The aim is to locate the strain along [010] under uniaxial stress for which HfTi3Si4 (Pmmm) has a density of 6.07 g/cm³, accurate to 0.01 g/cm³, and UPET calculations at the PET-OMAD-S level serve this purpose. Because runs can be performed only at -1, 0, +1 and +2 %, the discussion that follows is confined to these settings.

The opening run is made at 0 % and returns 6.04 g/cm³.

The result so far was too low, and since stretching a crystal usually lowers its density, the next run used -1 %, which gave 6.07 g/cm³.

This value is within the tolerance of the target, so no further runs were needed, and the search was complete after two runs.